Which of 12 point defects in crystals that contain titanium has a substitution energy of 4.2 eV, within 0.2 eV? I calculated the substitution energy with r2SCAN+D3(BJ) in VASP 6.6.1, one candidate at a time.

Before choosing, it helps to look at the change in volume per atom of the candidates, which earlier calculations have already supplied. The table below gathers them.

```json
[
  {"candidate": "ZrTiS4", "crystal structure": "P-3m1", "defect": "Nb-doped, cell of 24 atoms", "change in volume (%)": -2.557},
  {"candidate": "Ti2SnS6", "crystal structure": "P-31m", "defect": "Bi-doped, cell of 27 atoms", "change in volume (%)": 3.834},
  {"candidate": "ZrTiTeSe3", "crystal structure": "Pm", "defect": "Sn-doped, cell of 24 atoms", "change in volume (%)": 2.793},
  {"candidate": "TiPtTe2Se2", "crystal structure": "P-3m1", "defect": "Al-doped, cell of 24 atoms", "change in volume (%)": 1.105},
  {"candidate": "TiSnSe2S2", "crystal structure": "P3m1", "defect": "Ta-doped, cell of 24 atoms", "change in volume (%)": -0.123},
  {"candidate": "TiSnSe4", "crystal structure": "P2/m", "defect": "As-doped, cell of 24 atoms", "change in volume (%)": 2.964},
  {"candidate": "HfTiSe4", "crystal structure": "P-3m1", "defect": "Bi-doped, cell of 24 atoms", "change in volume (%)": 1.319},
  {"candidate": "HfTiS4", "crystal structure": "P-3m1", "defect": "Sn-doped, cell of 24 atoms", "change in volume (%)": 2.359},
  {"candidate": "TiSeS", "crystal structure": "P-3m1", "defect": "Cl-doped, cell of 24 atoms", "change in volume (%)": 0.673},
  {"candidate": "TiTe2", "crystal structure": "CdI2 type", "defect": "Al-doped, cell of 27 atoms", "change in volume (%)": 0.865},
  {"candidate": "ZrTiSe2S2", "crystal structure": "Pm", "defect": "Cl-doped, cell of 24 atoms", "change in volume (%)": 0.343},
  {"candidate": "TiSe2", "crystal structure": "CdI2 type", "defect": "Te-doped, cell of 27 atoms", "change in volume (%)": 3.539}
]
```

Earlier results for point defects in crystals that contain titanium show that those with a larger change in volume per atom mostly have a higher substitution energy, and I used this to guide my choice. I started with Al-doped TiTe2, which gives 1.8 eV. That is too low, so next comes a crystal with a larger change in volume per atom: Te-doped TiSe2, with 3.539 %. It gives 4.3 eV. Te-doped TiSe2 meets the target with 4.3 eV, after two runs.